# Search among crystals of space group Cm for a chosen Young's modulus

This entry searches 8 crystals of space group Cm for a Young's modulus of 171.13 GPa, within 6.00 GPa. Each candidate is calculated in turn with MACE-MPA-0 in MACE 0.3.16.

Earlier calculations give the mean nearest-neighbour distance of each candidate. They are listed below.

```
candidate     mean nearest-neighbour distance (Å)
HfTa3NbC5                                   2.243
Al5InAs3P3                                  2.422
Sc2TiSiO7                                   1.792
MgCd4Te4S                                   2.740
AlGa2InBi3As                                2.663
ScNb2AlO8                                   1.919
Ga4InSb2As3                                 2.548
AlGa5N6                                     1.943
```

The choice is guided by earlier results for crystals of space group Cm. In these, a larger mean nearest-neighbour distance mostly comes with a lower Young's modulus.

First candidate: Al5InAs3P3, with a Young's modulus of 93.85 GPa. The result is below the target. The next candidate should have a smaller mean nearest-neighbour distance. AlGa5N6, at 1.943 Å, gives 252.29 GPa. A straight line through the last two results puts the target at a mean nearest-neighbour distance of about 2.188 Å. Of the candidates left, HfTa3NbC5 comes nearest, with 2.243 Å. It gives 188.15 GPa. This search ends with no crystal found. It used three runs. The wanted mean nearest-neighbour distance is expected between 2.243 Å and 2.422 Å, based on the results and the search rule. The candidates not yet computed all fall outside that range. The best result is 188.15 GPa, obtained for HfTa3NbC5.